### Finding the biaxial strain in the (001) plane that gives Ta (bcc) a set density

We want to find the biaxial strain in the (001) plane at which the density of Ta (bcc) reaches 16.310 g/cm³, within 0.010 g/cm³. We answer this with calculations using spline MEAM in LAMMPS. Only the following settings are possible for the runs: -0.5, 0, +0.5 and +1 %.

The first result, at 0 %, is 16.371 g/cm³. It is known that stretching a crystal usually lowers its density. The current value is too high, so the next setting was +0.5 %. This run gave 16.307 g/cm³.

So the target of 16.310 g/cm³ is met within the tolerance. It took two runs. If we interpolate between the runs, the value would be exactly 16.310 g/cm³ at about +0.477 %.